Among 10 crystals that contain antimony, I looked for one with a volume per atom of 32.50 Å³ within 0.20 Å³, calculating the volume per atom with BLYP+D3 in SIESTA for one candidate at a time. The candidates and their known mean atomic masses are shown in the table below.

| candidate | structure | mean atomic mass (u) |
|---|---|---|
| Al2GaSb2P | Cm | 66.36 |
| NaLaMg4Sb4 | P2/m | 74.62 |
| GaInSb2 | P3m1 | 107.02 |
| GaAlSb2 | P3m1 | 85.06 |
| Al2InSb3 | P3m1 | 89.01 |
| Al2GaSb2As | I-4m2 | 73.69 |
| MgGeSb2 | Pna2_1 | 85.11 |
| AlIn3Sb4 | Cm | 107.31 |
| Ga4Sb3As | Cm | 89.89 |
| Al3Sb2As | P3m1 | 66.56 |

Among crystals that contain antimony, a higher mean atomic mass has in earlier calculations mostly gone together with a larger volume per atom, and I relied on this to choose the next candidate.

My first calculation was for Al3Sb2As, giving 28.50 Å³. With the result too low, I selected Al2InSb3, which has a higher mean atomic mass of 89.01 u. It yielded 32.70 Å³. This crystal is therefore the one I was looking for.